The task is to pick from 11 crystals of space group R3m that contain oxygen the one whose band gap is 5.036 eV, to within 0.200 eV. Each candidate in turn is calculated with PBEsol, using VASP 6.6.1. From earlier calculations, the candidates have these formation energies:

| candidate | formation energy (eV/atom) |
|---|---|
| VPO3 | -1.84 |
| Na2ZrAlBO6 | -2.56 |
| FeSbO3 | -1.22 |
| HfSnCO | -1.19 |
| MgGaInO4 | -2.11 |
| Si3CO8 | -2.27 |
| YZnFeO4 | -2.14 |
| Zn4Se3O | -0.72 |
| NaCNO | -0.97 |
| Sc3PO7 | -3.24 |
| InCuO2 | -0.93 |

Earlier results for crystals of space group R3m that contain oxygen link the two properties: a higher formation energy usually means a smaller band gap. We use this to choose.

The first candidate is HfSnCO. Its band gap comes out as 1.848 eV. This lies below the target. We move to a lower formation energy and pick Si3CO8 (-2.27 eV/atom). It gives 5.069 eV. That matches the target of 5.036 eV. The search ends here.